# WMoSe4 (single layer): the biaxial strain in its plane needed for a wanted mean nearest-neighbour distance

Using rSCAN in GPAW, I look for the biaxial strain in its plane at which WMoSe4 (single layer) reaches a mean nearest-neighbour distance of 2.5409 Å, within 0.0010 Å. The settings I can compute are limited to 0, +1, +2 and +3 %.

At 0 %, the result is 2.5274 Å. Result so far: too low. It is known that stretching a crystal usually moves its atoms apart, which points to +2 %. That run gives 2.5408 Å. This result lies within the tolerance of the target, and I stop after two runs.